Which of these 10 crystals that contain hafnium has a bulk modulus of 230.7 GPa, within 5.0 GPa? The bulk modulus is calculated for one candidate at a time with PET-OMAD-S in UPET 0.3.1. For reference, the table below gives the formation energy of the candidates, taken from earlier calculations.

```
candidate   structure  formation energy (eV/atom)
ZrHfN2       I4_1/amd                       −1.96
Zr2HfN3         P-6m2                       −1.93
Hf4Ta5VSi6         P3                       −0.69
HfTa2Si3C6       P3m1                       −0.01
Hf2ZnCuSi4      P-4m2                       −0.52
Zr2HfB6          R-3m                       −1.07
Hf2Ti2CN3         R3m                       −1.71
ZrHf2C3          Immm                       −0.98
HfW3C4          P-43m                        0.29
HfSnSe         P4/nmm                       −0.76
```

We can use a trend seen before in crystals that contain hafnium: a higher formation energy mostly comes with a lower bulk modulus. It points to the next candidate.

Candidate one is Hf2Ti2CN3, which gives 251.7 GPa. That is above the target. A crystal with a higher formation energy should help, so Zr2HfB6 (−1.07 eV/atom) is next, giving 226.7 GPa. This is the crystal we were looking for, so the search stops here.